### Matching the effective electron mass to a target across crystals that contain cadmium

Among 10 crystals that contain cadmium, which reaches an effective electron mass of 0.534 mₑ to within 0.010 mₑ? SIESTA 5.4.2 calculations with PBEsol+D3, one candidate at a time, will tell. Previous calculations provide the band gap for each candidate, shown in the table.

<table>
<tr><th>candidate</th><th>structure</th><th>band gap (eV)</th></tr>
<tr><td>Cd5Te4Se</td><td>I-4</td><td>0.78</td></tr>
<tr><td>Cd2PbS3</td><td>I-4m2</td><td>1.33</td></tr>
<tr><td>CdPbI4</td><td>P3m1</td><td>1.82</td></tr>
<tr><td>CdSnO3</td><td>R3c</td><td>0.54</td></tr>
<tr><td>MgCd2Se3</td><td>P3m1</td><td>1.16</td></tr>
<tr><td>MgZnCdS3</td><td>P3m1</td><td>1.87</td></tr>
<tr><td>MgCdCl4</td><td>C2/m</td><td>3.96</td></tr>
<tr><td>CaCdF4</td><td>Pmmn</td><td>4.26</td></tr>
<tr><td>Mg4CdSe4S</td><td>Imm2</td><td>2.25</td></tr>
<tr><td>ZnCdSn2O6</td><td>R3</td><td>0.75</td></tr>
</table>

Guide for the choice: in earlier results for crystals that contain cadmium, the effective electron mass was mostly larger where the band gap was larger.

Mg4CdSe4S comes first and gives 0.188 mₑ. The result is below the target. We move to a larger band gap and take CaCdF4 (4.26 eV), which gives 0.539 mₑ. The crystal fits the target 0.534 mₑ. The search is finished.